Biaxial strain in the (10-10) plane and the volume per atom of TaVN2 (P-6m2)

This section asks one question. What biaxial strain in the (10-10) plane gives TaVN2 (P-6m2) a volume per atom of 9.952 Å³, within 0.040 Å³? Runs with PBE in VASP 6.6.1 settle it. Only the settings -2.4, -1.2, 0, +1.2 and +2.4 % are available for runs.

First, a run at 0 %. It gives 9.882 Å³. The value so far is too low. It is known that stretching a crystal usually gives it more volume. The next run therefore used +2.4 % and gave 10.243 Å³. The target falls between the values at 0 % and +2.4 %. A run at +1.2 %, in between, gives 10.059 Å³. Two neighbouring settings, 0 % and +1.2 %, bracket the target of 9.952 Å³. Their results both fall outside the tolerance. No other settings lie between them. The best is 0 %, with 9.882 Å³. Interpolating in a straight line gives about +0.5 %.